Here we look for a crystal among 10 crystals that contain oxygen with a mean nearest-neighbour distance of 1.588 Å, within 0.010 Å, calculating the mean nearest-neighbour distance with PBEsol+U in SIESTA 5.4.2 candidate by candidate.

For every candidate, the mean atomic mass is known in advance. Here it is:

```
candidate	structure	mean atomic mass (u)
Sr2LuFeO6	Fm-3m	50.2
LiLaV2O7	I-4m2	32.7
ZrTiPb2O6	Imm2	64.9
ScInCu2O4	C2/m	43.9
MgSnO3	P4mm	38.2
MgMoO4	Cmcm	30.7
HfTiPb2O6	P4mm	73.7
CoSO4	Cmcm	25.8
TaSbO5	Pmmm	54.7
SrCaTi2O6	Fm-3m	31.9
```

Among crystals that contain oxygen, a higher mean atomic mass has mostly gone with a larger mean nearest-neighbour distance in earlier results. That is a useful guide for picking the next candidate.

Starting with MgMoO4, the calculation gives 1.824 Å.

Too high. Moving to a lower mean atomic mass, the next choice is CoSO4 (25.8 u), which yields 1.589 Å.

This crystal is within the tolerance, and the search is complete.